Search over biaxial strain in the (110) plane for a chosen minimum direct gap of ZnSnP2 (I-42d)

At which biaxial strain in the (110) plane does the minimum direct gap of ZnSnP2 (I-42d) come to 2.337 eV, within 0.030 eV? Calculations with PBE0 in VASP answer this. All structures were first relaxed with HSE06, and these relaxed structures were used here. No values are stored for settings other than 0, +1, +2 and +3 %.

First, at +2 %: 1.991 eV. One run cannot show the direction, and this one came out too low. The next run, at +3 %, gives 1.818 eV. Drawing a straight line through the last two results puts the target near 0.0 %. The closest setting on offer, 0 %, gives 2.324 eV. This meets the target: at 0 % the value is 2.324 eV, close enough to 2.337 eV, after three runs in all.

The table below lists every run described above, in the order in which they were made.

```
strain (%)  minimum direct gap (eV)
2                             1.991
3                             1.818
0                             2.324
```